### Which of the crystals that contain tellurium meets a volume per atom target

Target volume per atom 30.93 Å³, tolerance 0.20 Å³, among 8 crystals that contain tellurium. Calculations one candidate at a time, PET-OMAD-S in UPET. Candidates with their known mean atomic mass:

| candidate | structure | mean atomic mass (u) |
|---|---|---|
| BeCd4Te3Se2 | Imm2 | 100 |
| MgTe | P6_3/mmc | 76 |
| Cd4TeSe2S | Cm | 96 |
| Zn2PbTe2Se | Imm2 | 112 |
| Cd4Te3Se | P3m1 | 114 |
| NaInTeSe | C2/m | 86 |
| Mg6SiTe2C | Fm-3m | 44 |
| SbTe | P6_3/mmc | 125 |

Among crystals that contain tellurium, those with a higher mean atomic mass have mostly had a larger volume per atom in earlier results. The choice follows this trend.

The first candidate, NaInTeSe, gives 27.53 Å³. Being below the target, this result points to a crystal with a higher mean atomic mass. BeCd4Te3Se2, whose mean atomic mass is 100 u, gives 29.16 Å³. From a linear estimate the target lies at a mean atomic mass of about 115 u. Cd4Te3Se, with 114 u, comes nearest of those left and gives 32.67 Å³. A straight line through the last two results puts the target at a mean atomic mass of about 107 u. Nearest among those left: Zn2PbTe2Se (112 u), giving 31.06 Å³. That matches the target within tolerance. The search ends with this crystal.